Sought: the pressure that brings the lattice parameter b of Si2GeC (Pm) to 3.4949 Å, within 0.0030 Å. Each run uses PW91 in SIESTA 5.4.2. The available settings are 0, 1.5, 3 and 4.5 GPa. No other setting can be run.

At 4.5 GPa, the first calculation gives 3.4637 Å. It is known that pressure usually shortens the lattice parameters. Because the current value is too low, the next run used 3 GPa and obtained 3.4799 Å. By a straight line through the last two runs, the target lies at about 1.6 GPa. Taking the nearest setting, 1.5 GPa, the result is 3.4964 Å. This is within the tolerance. The search is complete after three runs.